Among 12 crystals that contain tellurium, one with a volume per atom of 23.54 Å³, within 0.60 Å³, is sought. The volume per atom is obtained with MACE-MPA-0+D3(BJ) in MACE, one candidate per run.

Known values of mean atomic mass for all candidates are listed here.

```
candidate           mean atomic mass (u)
GeSbTe3 (R-3)                     115.44
Zn4TeSe3 (Cm)                      78.25
TeO3 (Pnma)                        43.90
Zn2TeS (R3m)                       72.60
Zn3CdTe2Se2 (Pm)                   90.21
ZrSiTe (P4/nmm)                    82.30
Sb2Te2S (R3m)                     106.16
MoTeSe (P6_3mc)                   100.84
Al8Te2Se3S3 (P3m1)                 50.26
Sb4Te3S3 (R3m)                     96.60
Sb4Te3S3 (P2_1/m)                  96.60
Bi2TeO6 (Cmce)                     71.28
```

For crystals that contain tellurium, earlier results link a higher mean atomic mass with a larger volume per atom in most cases. Candidates are picked on that basis.

The first calculation, for Zn3CdTe2Se2, yields a volume per atom of 26.89 Å³. The value exceeds the target, so the search moves to a lower mean atomic mass. Zn4TeSe3, at 78.25 u, gives 24.12 Å³. With this result the target of 23.54 Å³ is met, and the search stops after two runs.